Here we search for the strain along [010] under uniaxial stress that gives SiGeN2O (Cm) a density of 3.794 g/cm³, to within 0.004 g/cm³. The calculations are done with PET-OMAD-S+D3(BJ), using UPET 0.3.1. It helps to know from the start that runs are possible only at -1.5, 0, +1.5 and +3 % and at no setting in between.

Our first calculation is at 0 %, and the result is 3.829 g/cm³. The value so far is too high. We know that stretching a crystal usually lowers its density, so the next setting should lie on the side this points to. We try +3 %, which gives 3.778 g/cm³. The last two runs define a straight line, and that line reaches the target near +2.1 %. The closest setting on offer is +1.5 %. It gives 3.795 g/cm³. This meets the target: at +1.5 %, the value is 3.795 g/cm³, close enough to 3.794 g/cm³. That took three runs.